Suppose we want the maximum atomic spin moment of MnFeNi2 (C2/m) to be 2.332 μB, within 0.008 μB. At which strain along [100] under uniaxial stress does this happen? We find out through calculations with PBE, run in VASP. Only -1, 0, +1 and +2 % are available as settings for the runs, and any answer must be chosen from among them.

A first run at +1 % gives us 2.277 μB.

The value falls short of the target, but we need a second point to see the trend. At -1 % we obtain 2.174 μB.

If we draw a straight line through the two most recent results, it meets the target near +2.1 %. We therefore run at +2 %, the closest available setting, and get 2.332 μB.

This is close enough to 2.332 μB to count as a match, so no further runs are needed. In total we made three runs.